## Tuning the density of Ru2Mo2CN3 (P3m1) by pressure

For Ru2Mo2CN3 (P3m1), the pressure is sought at which the density equals 9.36 g/cm³ to within 0.02 g/cm³. The runs are done with r2SCAN in VASP. The available settings are limited to 0, 4, 8 and 12 GPa.

At 4 GPa, the first result is 9.08 g/cm³. It is known that pressure raises the density. The value so far being too low, 8 GPa was chosen next and gave 9.23 g/cm³. A linear estimate from the last two results puts the target near 11.5 GPa. The closest setting is 12 GPa, which gives 9.36 g/cm³. This lies within the tolerance of the target, so the search ends.